Among 10 crystals that contain nitrogen, we look for one with a minimum direct gap of 0.93 eV, to within 0.09 eV. Candidates are calculated one after another with r2SCAN+rVV10 in VASP.

Earlier calculations give the volume per atom for each candidate, as listed below.

```
candidate,structure,volume per atom (Å³)
CuCNO,Cm,12.375
Zr3N4,I-43d,15.752
InBN2,Pmm2,12.310
YAl4GaN6,P3m1,11.644
Sc2AlN3,Immm,10.430
TiBrN,Pmmn,18.249
B6AsN5,R32,10.555
Sc3InN4,Cmmm,11.716
Al5BN6,R3,9.538
AlGa2BN4,P3m1,9.095
```

For crystals that contain nitrogen, earlier results indicate that the minimum direct gap is mostly smaller where the volume per atom is larger. The choice of candidates follows this trend. The first candidate is AlGa2BN4. Its minimum direct gap comes out at 3.06 eV. Too high. Next is a crystal with a larger volume per atom, namely CuCNO (12.375 Å³), which gives 2.80 eV. To lower the result, Zr3N4 is taken next, with a larger volume per atom of 15.752 Å³. It gives 2.01 eV. The last result is too high, so the next candidate has a larger volume per atom: TiBrN, with 18.249 Å³. It gives 0.92 eV. The tolerance is met, and the search ends with this crystal.